Calculations with PBE, run in VASP 6.6.1, were set up to find the biaxial strain in the (100) plane at which the minimum direct gap of ZnSnF6 (Pm) reached 1.87 eV, give or take 0.01 eV. Only a fixed set of settings was available for the simulations: -4.5, -3, -1.5 and 0 %.

The search began at -4.5 %, which gave 1.94 eV. The first run had used the setting at one end of the range, and its value came out too high. That left only settings on one side, so the next run used -3 %, which gave 1.87 eV. That was close enough to 1.87 eV, and the search ended after two runs.